## The elastic constant C44 of crystals of space group P3m1 that contain carbon and the choice of a suitable crystal

Using PET-OMAD-S in UPET, the elastic constant C44 is calculated for one candidate after another, in order to find which of 9 crystals of space group P3m1 that contain carbon reaches 42.1 GPa within 6.0 GPa.

Earlier calculations provide the formation energy for every candidate, as shown below.

| candidate | formation energy (eV/atom) |
|---|---|
| VWSi2C4 | 0.094 |
| NbSi3C4 | −0.095 |
| HfNb2CN2 | −1.215 |
| TaNb4CN4 | −1.160 |
| HfTa2CN2 | −1.198 |
| Ti2VCN2 | −1.449 |
| HfV2CN2 | −1.138 |
| ZrTa2MoC2 | −0.533 |
| Hf2TiCN2 | −1.660 |

Among crystals of space group P3m1 that contain carbon, the elastic constant C44 has in earlier results mostly fallen as the formation energy rises, and the search is guided accordingly.

The first candidate is HfNb2CN2, whose elastic constant C44 comes out as 181.1 GPa. As the value exceeds the target, the next candidate should have a higher formation energy. This is NbSi3C4, at −0.095 eV/atom, which gives 15.9 GPa. Since the value is too low, a candidate with a lower formation energy is chosen, namely HfV2CN2 (−1.138 eV/atom). The calculation gives 188.5 GPa. To lower the result, the search moves to a higher formation energy: ZrTa2MoC2, with −0.533 eV/atom, gives 47.6 GPa. This crystal is therefore the one sought, and the search ends.